Matching a wanted shear modulus within crystals that contain lead

Among 14 crystals that contain lead, the workflow searches for one with a shear modulus of 53.03 GPa within 2.00 GPa. The shear modulus is obtained from SevenNet-l3i5 calculations in SevenNet, one candidate at a time. Previous calculations have determined the formation energy of each candidate. These values are collected in the table below.

\begin{tabular}{lrr}
\hline
candidate & structure & formation energy (eV/atom) \\
\hline
SnPb2TeSe2 & P-3m1 & -0.47 \\
CdFeCoPb & P4mm & 0.46 \\
Cs2Pb3Bi & R-3m & -0.22 \\
MnAlPb & P4/nmm & 0.06 \\
ZrAg2PbTe4 & Cmm2 & -0.41 \\
Pb4TeSe3 & Cmmm & -0.52 \\
PbSe & rock salt & -0.57 \\
ScTaPb2O6 & Amm2 & -2.35 \\
TiSnPb2O6 & P4mm & -1.85 \\
TiNbPb2O6 & R3m & -2.12 \\
HfTiPb2O6 & P4/mmm & -2.41 \\
PbSbAsO6 & P-31c & -1.34 \\
SrTa2PbO6 & Fm-3m & -2.47 \\
Cr3NiPb4 & P-3m1 & 0.49 \\
\hline
\end{tabular}

For crystals that contain lead, earlier results indicate that the shear modulus is mostly lower where the formation energy is higher. The search uses this to decide which candidate to try.

For the first candidate, SrTa2PbO6, the calculation gives 66.82 GPa. The result is above the target. The search therefore moves to a crystal with a higher formation energy, TiSnPb2O6 (-1.85 eV/atom), which gives 47.34 GPa. The last two results, joined by a straight line, meet the target at a formation energy of about -2.03 eV/atom. Of the remaining crystals, TiNbPb2O6 (-2.12 eV/atom) is closest. It gives 54.19 GPa. With this result inside the tolerance, the crystal is identified, and the workflow stops after three runs.